The task is to find, among 9 crystals that contain scandium, one with an effective hole mass of 0.424 mₑ within 0.030 mₑ. Each candidate is calculated in turn with r2SCAN+D3(BJ)-ATM in the unnamed plane-wave code. Known band gaps of the candidates, from earlier calculations, are listed below.

| candidate | band gap (eV) |
|---|---|
| ScAlIn2N4 (C2) | 2.217 |
| LaScAl2O6 (P4/mmm) | 2.383 |
| YSc2In2N5 (R3m) | 1.592 |
| Sc3Al3Ga2In3BN12 (P3) | 1.649 |
| LiScO2 (P6_3/mmc) | 4.381 |
| Sc7InN8 (C2/m) | 0.831 |
| Sc3Al3In5BN12 (P31m) | 1.390 |
| YScTa2O8 (P2) | 4.735 |
| ScNbO4 (P-4m2) | 2.293 |

Earlier results for crystals that contain scandium show that those with a larger band gap mostly have a larger effective hole mass. This guides the choice of the next candidate.

For Sc3Al3Ga2In3BN12, the first candidate, the calculation gives 0.803 mₑ.

Too high. Next is Sc7InN8, chosen for its smaller band gap of 0.831 eV, and it gives 0.436 mₑ.

The search therefore ends here, after two runs, with the crystal that reaches 0.424 mₑ.